### Target birefringence of LiBr (rock salt): scan in biaxial strain in the (001) plane

Calculations with VASP 6.6.1 at the PBE level are used to find the biaxial strain in the (001) plane at which LiBr (rock salt) has a birefringence of 0.0025 ± 0.0004. Calculations are available only at -1, 0, +1 and +2 %.

The search starts at +2 %, which gives -0.0054.
Result of the first run, at an extreme setting: too low. Settings on one side are therefore excluded, and 0 % is run next. It gives 0.0000.
Fitting a straight line to the last two results puts the target near -0.9 %. The run at -1 %, the closest available setting, gives 0.0027.
This value meets the target within the tolerance, and the search is finished after three runs.